The task is to determine the biaxial strain in the (001) plane that brings the density of Ti2N (rutile) to 4.996 g/cm³ ± 0.008 g/cm³, by calculations with MACE-MPA-0 in MACE 0.3.16. Runs can be performed at -2.4, -1.6, -0.8 and 0 % and at no other settings.

The first run, at −1.6 %, gives 5.046 g/cm³.

So far the result is too high. It is known that stretching a crystal usually lowers its density. The search therefore moves to 0 %, which gives 4.935 g/cm³.

A straight line through the last two runs reaches the target at about −0.88 %. The nearest available setting is −0.8 %, which gives 4.991 g/cm³.

This meets the tolerance. The search is complete.